# Matching the band gap to a target across crystals of space group R3c

The goal is a band gap of 3.8 eV, to within 0.1 eV, among 8 crystals of space group R3c. Candidates are calculated one after another with PBEsol in GPAW 26.7.0. The calculations use structures relaxed previously with r2SCAN. For all candidates, the mean atomic mass is known in advance:

```
candidate  mean atomic mass (u)
Ag3AsS3                   70.67
LiNbS3                    39.21
LiTaO3                    47.18
LiNbO3                    29.57
LiNbSe3                   67.35
AlGaO3                    28.94
ZnSnO3                    46.42
YGaO3                     41.33
```

In earlier results for crystals of space group R3c, mean atomic masses and band gaps mostly move in opposite directions: a higher mean atomic mass, a smaller band gap. The selection follows this trend. First run: LiNbSe3, giving 0.6 eV. Below the target. Next is LiNbO3, whose mean atomic mass is lower at 29.57 u, with a result of 3.3 eV. The result is below the target. We move to a lower mean atomic mass and take AlGaO3 (28.94 u), which gives 3.9 eV. This crystal is the one sought, and the search ends here.